Using GPAW with PBEsol, 11 crystals that contain gallium are screened one at a time for a minimum direct gap of 1.247 eV, within 0.080 eV. All geometries come from an earlier relaxation with HSE06.

For guidance, the table gives the already known mean atomic mass of every candidate.

```
candidate	mean atomic mass (u)
GaBiSeO6 (P312)	50.4
GaHO2 (Pnma)	25.7
GaBiSO6 (P312)	45.2
Zn2GaAgSe4 (I-42m)	78.0
GaInS2 (R3m)	62.2
GaAsO3 (R3m)	38.5
Al3GaP4 (Amm2)	34.3
Ga3AsN2 (Cmc2_1)	52.0
Al2Ga3As5 (Imm2)	63.8
Ga3PN2 (Cmc2_1)	44.7
Ga3SbN2 (Cmc2_1)	59.8
```

As earlier results for crystals that contain gallium show, a higher mean atomic mass usually means a smaller minimum direct gap. Candidates are chosen with this in mind.

Starting with GaHO2 gives a minimum direct gap of 3.552 eV. That is too high, so a crystal with a higher mean atomic mass is next: Al2Ga3As5, with a mean atomic mass of 63.8 u. It gives 0.967 eV. The next choice follows a straight line through the last two results, which reaches the target at a mean atomic mass near 59.7 u. Nearest remaining is Ga3SbN2 (59.8 u), with 1.127 eV. A straight line through the last two results puts the target at a mean atomic mass of about 56.8 u. Of the remaining candidates, Ga3AsN2 comes nearest (52.0 u), and it gives 1.310 eV. This is the crystal the search was looking for, so it ends here.